## CdHgTeSe (R3m): finding the right share of Se replaced by S for a target mean nearest-neighbour distance

So for CdHgTeSe (R3m), we're looking for the share of Se replaced by S where the mean nearest-neighbour distance comes out at 2.65 Å, within 0.01 Å. The runs are r2SCAN+D4, done in the unnamed plane-wave code. The choices are 0, 33.3, 66.7 and 100 %. Those are the only settings we can run.

At 100 %, the result is 2.61 Å. That's our starting point.
Too low at the extreme setting. So we can drop that end and look only the other way. 66.7 % is next. The result is 2.63 Å.
Draw a straight line through the last two runs. It hits the target at about 33 %. The nearest setting we can use is 33.3 %. There we get 2.65 Å.
That is close enough to 2.65 Å. The search is done after three runs.

Here are all the runs, in the order we made them.

| share replaced (%) | mean nearest-neighbour distance (Å) |
|---|---|
| 100 | 2.61 |
| 66.7 | 2.63 |
| 33.3 | 2.65 |